The aim is to find the pressure that brings the Fermi velocity of TaCrC2 (P-6m2) to 3.77 ×10⁵ m/s, within a tolerance of 0.01 ×10⁵ m/s. The calculations are carried out with RPBE+SOC in VASP. Structural relaxation was carried out separately, with PBE, before the present calculations. No settings other than 0, 5, 10 and 20 GPa could be computed in this series.

The initial run at 10 GPa returned 3.65 ×10⁵ m/s.

As the value is too low and the direction is not yet known, a second point was calculated at 20 GPa. The result was 3.78 ×10⁵ m/s. The result agrees with the target of 3.77 ×10⁵ m/s within the tolerance, so no further runs are needed. The search took two runs.